### Biaxial strain in the (001) plane as a control on the density of NiSi (Pnma)

The aim is to find the biaxial strain in the (001) plane at which NiSi (Pnma) attains a density of 5.765 g/cm³, to within 0.007 g/cm³. Calculations with PBE in VASP 6.6.1 provide the answer. Runs are available at 0, +0.8, +1.6 and +2.4 % and at no other settings.

We begin at 0 % and obtain 5.896 g/cm³. The search now has a value that is too high. Because stretching a crystal usually lowers its density, it turns to +0.8 %, and this run produces 5.851 g/cm³.

From the last two runs, a linear estimate gives about +2.33 %. The nearest setting we can use is +2.4 %, which yields 5.764 g/cm³. This meets the target of 5.765 g/cm³ within the tolerance, so no further runs are needed.

All of these runs appear in the following table, in the order in which they were carried out.

| strain (%) | density (g/cm³) |
|---|---|
| 0 | 5.896 |
| 0.8 | 5.851 |
| 2.4 | 5.764 |